Which of the crystals that contain zinc has the volume per atom I am after

Goal: among 9 crystals that contain zinc, one with a volume per atom of 13.02 Å³, within 0.60 Å³. I run PET-MAD-S 1.6 in UPET on the candidates one after the other.

The mean atomic mass is already known for every candidate and is listed below.

| candidate | mean atomic mass (u) |
|---|---|
| LiZn (Fd-3m) | 36 |
| Mg2Zn2HF7 (Cm) | 26 |
| Zn2Hg4Te3S3 (P3m1) | 118 |
| Sc4ZnCdSe8 (C2) | 71 |
| ZnSe (P6_422) | 72 |
| NaLaZnCd3P4 (Pm) | 69 |
| ZnBeSn2As4 (I-4) | 76 |
| ZnCu2SiS4 (I-4) | 44 |
| K6ZnTe4 (P6_3mc) | 74 |

I go by a trend among crystals that contain zinc: a higher mean atomic mass usually comes with a larger volume per atom.

For NaLaZnCd3P4, the first candidate, the result is 22.34 Å³. To bring the value down I chose LiZn, whose mean atomic mass of 36 u is lower. Its result is 14.25 Å³. By a straight line through the last two points, the target lies at a mean atomic mass of about 31 u. Of the candidates left, Mg2Zn2HF7 is closest with 26 u. It gives 10.95 Å³. I am closing this search without a match. Going by the results so far and the rule I used to pick candidates, the crystal I want should have a mean atomic mass between 26 u and 36 u, but none of the untried candidates falls in that range. The closest I got, after three runs, was 14.25 Å³, for LiZn.